For HfTiN (Cmmm), the thickness of a film with (010) faces is sought at which a surface energy of 2.766 J/m² is obtained, with a tolerance of 0.005 J/m². All runs were carried out with r2SCAN in VASP. Runs can be carried out at 3.7, 7.5, 11.2 and 14.9 Å and at no other settings.

At 14.9 Å, a value of 2.805 J/m² is obtained. Since the value at the extreme setting used first was too high, the search was continued on the only remaining side, with 11.2 Å. A value of 2.803 J/m² was obtained.

The previous step went in the right direction but not far enough. The next calculation is therefore performed further on, at 7.5 Å, and gives 2.769 J/m². This result meets the target within the tolerance. The search was accordingly concluded, three runs having been made in all.